### Minimum direct gap of crystals that contain mercury: screening for a target value

A crystal with a minimum direct gap of 3.47 eV (tolerance 0.09 eV) is sought among 14 crystals that contain mercury. Each candidate is calculated in turn, using r2SCAN+rVV10 in VASP 6.6.1.

For reference, the formation energy of each candidate, known from previous calculations, is tabulated here.

```
candidate    structure  formation energy (eV/atom)
HgSnS2             R3m                       -0.27
HgPbS2           P-4m2                       -0.29
HgPbS2             R3m                       -0.39
HgGeS             P3m1                       -0.16
CrHg2O4           C2/c                       -1.16
Ga2HgS4            I-4                       -0.72
Hg2MoO4           C2/c                       -1.42
Hg3Bi2S2Cl8       C2/m                       -0.93
HgCl            I4/mmm                       -0.71
CuAgHgSiSe4        I-4                       -0.31
Ga2HgTe4           I-4                       -0.34
HgPbSe2          P-4m2                       -0.26
CdHgI4           P-4m2                       -0.76
Ga2HgSe4           I-4                       -0.59
```

Previous results show that, for crystals that contain mercury, the formation energies and minimum direct gaps mostly move in opposite directions: a higher formation energy goes with a smaller minimum direct gap. The choice was made accordingly.

The first candidate is HgGeS. Its minimum direct gap comes out as 1.55 eV.

Too low. Next is Hg3Bi2S2Cl8, whose formation energy is lower (-0.93 eV/atom). Result: 3.44 eV.

This crystal is the one sought, and the search ends here.